The question for this part of the work was which of 8 crystals of space group P-43m that contain arsenic reaches a density of 5.4 g/cm³, within 0.1 g/cm³. We answered it with PBE calculations in VASP, one candidate after another. We started from the known mean atomic mass of all candidates, given in the table below.

| candidate | mean atomic mass (u) |
|---|---|
| Sn3As4 | 93.7 |
| In4SbAs3 | 100.7 |
| Al3BAs4 | 48.9 |
| Al4As3P | 45.5 |
| In4As3P | 89.4 |
| Mg3Cu3As4 | 56.3 |
| Ga4AsP3 | 55.8 |
| B4Sb3As | 60.4 |

For crystals of space group P-43m that contain arsenic, previous results indicate that the density tends to be higher where the mean atomic mass is higher, and the choice of the next candidate followed this trend.

1. For Mg3Cu3As4, the first candidate, the density turned out to be 4.6 g/cm³.
2. With the value below the target, we moved to In4As3P, whose mean atomic mass of 89.4 u is higher, and found 5.2 g/cm³.
3. Drawing a straight line through the two most recent results points to a mean atomic mass of roughly 100.4 u. Among the candidates left, In4SbAs3 lies closest, at 100.7 u, and its calculation returned 5.3 g/cm³.

With this result the sought crystal had been found, and no further candidates were examined.